**CuBSe2 (I-42d): which pressure gave the mean nearest-neighbour distance we were after**

What we set out to find was the pressure that brought the mean nearest-neighbour distance of CuBSe2 (I-42d) to 2.09 Å within 0.01 Å, using r2SCAN calculations in VASP. Only the settings 0, 3, 6 and 12 GPa are admissible for the calculations.

The first run, at 0 GPa, gave 2.16 Å. Since pressure usually brings the atoms closer together, and our value was too high, we went to 6 GPa next. It came out at 2.13 Å. The linear estimate from the last two runs put the target at about 14.0 GPa, so we went to 12 GPa, the nearest available setting. That gave 2.10 Å. That landed within the tolerance, which ended the search.

For reference, this is every run we made, listed in the order we made them.

<table>
<tr><th>pressure (GPa)</th><th>mean nearest-neighbour distance (Å)</th></tr>
<tr><td>0</td><td>2.16</td></tr>
<tr><td>6</td><td>2.13</td></tr>
<tr><td>12</td><td>2.10</td></tr>
</table>